This study identifies, by calculation, the pressure required for the lattice parameter a of TiSiO4 (F-43m) to equal 7.8718 Å within 0.0070 Å. All runs use MACE-MPA-0+D3(BJ) as implemented in MACE. Runs are available exclusively at 0, 2, 4 and 6 GPa, and no intermediate settings were examined.

At 4 GPa, the first run returns 7.8300 Å. The present value is too low. Because pressure usually shortens the lattice parameters, the appropriate next setting is 0 GPa, and this yields 7.9223 Å. From a linear estimate through the last two points, the target should lie at roughly 2.2 GPa. At 2 GPa, the closest available setting, we obtain 7.8744 Å. This value meets the target within the tolerance, and no further calculations are required.